The thickness of a film with (001) faces at which the mean nearest-neighbour distance of Cu2Rh (I4/mmm) reaches 2.5323 Å, within 0.0009 Å, was determined by calculations with PBEsol in SIESTA 5.4.2. The settings at which runs are possible are limited to 5.5, 10.9, 16.4 and 21.8 Å.

A first run was made at 21.8 Å and gave 2.5280 Å. Since the first run already used an extreme setting and its value came out too low, the search could only continue in one direction. The next run was made at 10.9 Å, which gave 2.5328 Å. With this result the target of 2.5323 Å is reached within the tolerance, and the search was ended after two runs.